Among 11 crystals that contain lanthanum, one with a density of 6.41 g/cm³, within 0.20 g/cm³, was sought. Each candidate was calculated in turn with PBE in GPAW. The following table lists the mean atomic mass of each candidate, which was known before any calculation.

| candidate | structure | mean atomic mass (u) |
|---|---|---|
| La2WS6 | R-3 | 73 |
| LaScSb2O6 | R3m | 52 |
| La2PN | R-3m | 81 |
| LaAuSb2 | P4/nmm | 145 |
| LaPd2Ge2 | I4/mmm | 99 |
| La2AlFeO6 | C2/m | 46 |
| LaTl3 | Cu3Au type | 188 |
| LaYAl2O6 | Imm2 | 38 |
| LaBi | rock salt | 174 |
| La2AlRuO6 | P4/mmm | 50 |
| KLaAl2As2 | Pm | 64 |

Among crystals that contain lanthanum, a higher mean atomic mass mostly went with a higher density in earlier results, and the search made use of this.

The first candidate was LaPd2Ge2, with a density of 8.33 g/cm³.

Being too high, this pointed to a crystal with a lower mean atomic mass. The choice was La2AlRuO6, with 50 u, and it gave 7.03 g/cm³.

This was too high, so a crystal with a lower mean atomic mass came next: LaYAl2O6, with a mean atomic mass of 38 u. It gave 5.77 g/cm³.

From the last two results, a straight line pointed to a mean atomic mass of about 44 u. The remaining crystal closest to this was La2AlFeO6, with 46 u. Its result was 6.37 g/cm³.

This was the crystal that had been looked for, and the search ended after four runs.